Using PET-MAD-S 1.6 in UPET 0.3.1, we search for the biaxial strain in the (001) plane at which the density of Zn2InAgSe4 (Pm) equals 5.61 g/cm³ within 0.01 g/cm³. The available settings are limited to -3.6, -2.4, -1.2 and 0 %.

The first run, at −3.6 %, gives 5.68 g/cm³. It is known that stretching a crystal usually lowers its density. With the value too high, the next setting is −2.4 %, and it gives 5.61 g/cm³. That lies within tolerance of the target of 5.61 g/cm³. The search ends after two runs.